Lattice parameter a of Ir (hcp) as a function of pressure

LDA calculations in VASP locate the pressure that gives Ir (hcp) a lattice parameter a of 2.695 Å, within 0.002 Å. We can run calculations only at 0, 5, 10, 15 and 20 GPa.

Starting at 0 GPa, the result is 2.715 Å.

The current result is too high, and pressure usually shortens the lattice parameters. The search therefore tries 5 GPa next and obtains 2.704 Å.

A linear estimate from the last two results points to roughly 9.1 GPa, so the next run goes to 10 GPa, the closest available setting, and returns 2.694 Å.

This lies within the tolerance around the target of 2.695 Å, so the search stops after three runs.

All runs described so far appear in the table below in the order they were made.

```
pressure (GPa),a (Å)
0,2.715
5,2.704
10,2.694
```